Choosing the pressure at which WTeS (R3m) attains a required maximum zone-centre phonon frequency without LO shift

We want the pressure at which WTeS (R3m) has a maximum zone-centre phonon frequency without LO shift of 398 cm⁻¹, within 1 cm⁻¹. To find it, runs are made with PBE+D3(BJ) in VASP 6.6.1. Only the settings 0, 1, 2 and 4 GPa are available for calculation.

Starting at 0 GPa, we obtain 392 cm⁻¹.
With the first run already at an end of the range and its value too low, there was just one direction left to go. Moving that way to 2 GPa gave 398 cm⁻¹.
That is close enough to the target to count, and the search ends here.